## Tuning the lattice parameter c of W3MoSe8 (Pmm2) through the pressure

For W3MoSe8 (Pmm2), I determine with SevenNet-l3i5+D3(BJ) calculations in SevenNet 0.13.0 the pressure at which the lattice parameter c comes to 5.58 Å within 0.01 Å. For this question I was limited to 0, 1.5, 3 and 6 GPa.

I begin at 0 GPa, where I find 5.69 Å. At this point my result was too high. It is known that pressure usually shortens the lattice parameters, so the next setting I chose was 3 GPa, and it yielded 5.63 Å. The last two runs, joined by a straight line, put the target at roughly 5.5 GPa. At 6 GPa, the nearest available setting, I find 5.58 Å. This matches the target of 5.58 Å within the tolerance, so I stopped the search after three runs.